The search concerned 12 crystals that contain selenium. A formation energy of -0.6287 eV/atom, with a tolerance of 0.0200 eV/atom, was to be found, and the candidates were calculated one at a time at the PET-OMat-S+D3(BJ) level with UPET. For all candidates, the mean atomic mass was known beforehand. The values are given below.

| candidate | structure | mean atomic mass (u) |
|---|---|---|
| CdPbTeSe | Pmm2 | 132 |
| Ga6In6TeSe5S6 | P31m | 76 |
| Mg2Cd2HgTe2Se3 | P1 | 97 |
| Sn2SeS3 | P-3m1 | 69 |
| Zn6SeS5 | P-62m | 53 |
| SnSeS | Cm | 77 |
| InSbTe2Se | R3m | 114 |
| In8Te4Se3S | P3m1 | 106 |
| Cd2SeS | I-42d | 84 |
| CaZn2SeS2 | P3m1 | 52 |
| K2Na2H4Se3S | Cm | 33 |
| Sb4SeS3I4 | Pm | 97 |

For crystals that contain selenium, it was found earlier that the formation energy is mostly higher where the mean atomic mass is higher. This trend is used in selecting candidates.

For K2Na2H4Se3S, calculated first, the result was -0.6936 eV/atom. Since the last result was too low, a candidate with a higher mean atomic mass was taken. For CaZn2SeS2 (52 u), -1.0994 eV/atom was obtained. Against expectation, the value for CaZn2SeS2 lies further from the target. Evidently the mean atomic mass does not determine the outcome alone. The search was continued. A result below the target was obtained, so InSbTe2Se was selected, having a higher mean atomic mass of 114 u. The calculation gave -0.2596 eV/atom. A linear estimate from the last two results indicated a mean atomic mass of about 87 u. The nearest remaining candidate, Cd2SeS (84 u), yielded -0.6154 eV/atom. This crystal meets the tolerance and is recorded as the result of the search, which required four runs.